## Finding the biaxial strain in the (001) plane that gives Li6AsClO5 (F-43m) a wanted band gap

The question is which biaxial strain in the (001) plane gives Li6AsClO5 (F-43m) a band gap of 3.73 eV, allowing a deviation of 0.01 eV. I answer it with ABINIT 10.8.3, at the AM05 level. The structures used here had been relaxed beforehand with PBEsol, not with the method of the calculations themselves. The available settings are limited to 0, +0.75, +1.5 and +2.25 %. No other settings can be run.

I start at 0 % and obtain 3.84 eV.

The first run used a setting at one end of the available range, and its result was too high. Only the settings on one side of it are left, so I run +0.75 % next. It gives 3.80 eV.

From the last two runs, a straight line points to about +2.06 %. At +2.25 %, the nearest available setting, the result is 3.73 eV.

This is within the tolerance, so I stop here.